### Exercise: screening crystals that contain ruthenium by mean nearest-neighbour distance

Which of 11 crystals that contain ruthenium has a mean nearest-neighbour distance of 1.8323 Å, within 0.0300 Å? The mean nearest-neighbour distance is calculated with PBE in VASP 6.6.1, one candidate at a time.

The mean atomic mass is already known for every candidate, as listed below.

```
candidate       structure  mean atomic mass (u)
Co2PdRuSi8         P4/mmm                    46
IrRuW2O10              Cm                    59
Ta3RuO8              Cmmm                    64
RuGe          zinc blende                    87
NbRuMo2O10           P4mm                    39
BaSr2Ru3O9         P4/mmm                    51
LaRu2SbO6              R3                    56
PtRu11               Pmm2                   109
Co2Ni2RuSi10         Imm2                    41
TiAgRu2             I-4m2                    89
CoNi2Ru              Cmmm                    69
```

Earlier calculations on crystals that contain ruthenium show that the mean nearest-neighbour distance mostly increases with the mean atomic mass. This rule, which we apply only to crystals that contain ruthenium, guides the choice.

Starting with IrRuW2O10, we find a mean nearest-neighbour distance of 1.8967 Å.

The result is above the target. The next candidate should have a lower mean atomic mass, so we take LaRu2SbO6 (56 u) and obtain 2.1072 Å.

For LaRu2SbO6 the result moved the wrong way. The mean atomic mass is a useful guide but not a complete one, so we continue. We are above the target, so we move to NbRuMo2O10, with a lower mean atomic mass of 39 u. Its result is 1.8169 Å.

We have found the crystal we were looking for, which ends the search.